Biaxial strain in the (100) plane and the mean nearest-neighbour distance of FeNiPdPt (Pmm2)

We seek the biaxial strain in the (100) plane at which FeNiPdPt (Pmm2) has a mean nearest-neighbour distance of 2.507 Å, within 0.004 Å. The answer comes from PBEsol calculations in Quantum ESPRESSO 7.5. The available settings are -3.6, -2.4, -1.2 and 0 %. No others can be used.

A first run at 0 % gives 2.598 Å. The current result is too high. Because stretching a crystal usually moves its atoms apart, the search turned to −1.2 %, which gave 2.571 Å. The last two runs suggest, on a straight line, about −4.0 %. So the next run is at −3.6 %, the nearest setting. It gives 2.508 Å. The result lies within the tolerance. No further runs are needed.